Which of 14 crystals that contain rhenium reaches a density of 10.06 g/cm³, within 0.40 g/cm³? Candidates are calculated one after another with r2SCAN in GPAW 26.7.0. Each candidate's mean atomic mass is known in advance:

```
candidate  structure  mean atomic mass (u)
HfRe2       P6_3/mmc                 183.6
ReW7           P-4m2                 184.1
TiRe7           P2/m                 168.9
FeRe2B2       P4/mbm                  90.0
MgReN2      P6_3/mmc                  59.6
ReW3            Immm                 184.4
Re3P           I-42m                 147.4
ReMo3         P4/mmm                 118.5
ReB3            R-3m                  54.7
Ga2Re       P6_3/mmc                 108.6
ReB             Cmcm                  98.5
YRe2SiC         Cmcm                 100.3
AgReO4        I4_1/a                  59.7
ReC2        P6_3/mmc                  70.1
```

For crystals that contain rhenium, earlier results link a higher mean atomic mass to a higher density in most cases. This trend guides which candidate comes next. ReC2 is calculated first and gives 12.07 g/cm³. The value is too high. ReB3, whose mean atomic mass is lower at 54.7 u, gives 10.06 g/cm³. ReB3 meets the target with 10.06 g/cm³, after two runs.